In this example we ask which of 11 crystals that contain tin has an effective hole mass of 0.38 mₑ, within 0.05 mₑ. The effective hole mass is calculated for one candidate at a time, using LDA in GPAW. All structures had been relaxed beforehand, using rev-vdW-DF2. Earlier calculations have already given the minimum direct gap of every candidate. These values are collected in the following table.

```
candidate    structure  minimum direct gap (eV)
PtSn2SeS5         P3m1                    1.109
GeSnPb2S4           Pm                    1.023
BaSn2PbF8         C2/m                    3.906
Sn8Te2Se3S3         Pm                    0.441
GeSnBi4Te8        C2/m                    0.402
Sn2H2Se           C2/m                    0.875
HfSn2SeS5         P3m1                    1.044
SnPbO2          Cmc2_1                    1.624
SrSnS3             R3m                    0.575
SnPb2I6           P3m1                    1.842
GeSnSeS         Pmc2_1                    0.807
```

For crystals that contain tin, earlier results suggest a simple rule: where the minimum direct gap is larger, the effective hole mass is mostly larger as well. We let this rule guide the search.

We begin with GeSnPb2S4. Its effective hole mass comes out as 0.61 mₑ.

Since the value is too high, the next candidate should have a smaller minimum direct gap. We take GeSnSeS (0.807 eV) and find 0.36 mₑ.

This is the crystal we were looking for, and the search ends here after two runs.